At which biaxial strain in the (001) plane does SiSe2 (Ibam) attain a band gap of 3.11 eV, to within 0.03 eV? This was determined from GLLB-SC calculations performed with GPAW. The crystal structures had previously been relaxed with r2SCAN+D3(BJ). Calculations are available only at the following settings: -3, -1.5, 0, +1.5 and +3 %.

An initial calculation at 0 % yields 3.26 eV.

This lies above the target. A second run at -1.5 %, needed to determine the direction of change, yields 3.12 eV.

This lies within the tolerance of the target value, and the search therefore stops here.